Which pressure gives AuSbSeS (R3m) a volume per atom of 26.77 Å³? The tolerance is 0.10 Å³. Runs with PBE+D3 in CP2K settle this. Each run must use one of the settings 0, 1, 2, 3 and 4 GPa.

Starting at 3 GPa gives a value of 26.15 Å³. The result up to now is too low. The relevant fact is that pressure lowers the volume per atom. This points toward 1 GPa. At 1 GPa the value is 27.55 Å³.

A straight line through the last two runs reaches the target at about 2.1 GPa. The nearest available setting is 2 GPa. It gives 26.82 Å³. This is close enough to the target. No further runs are needed.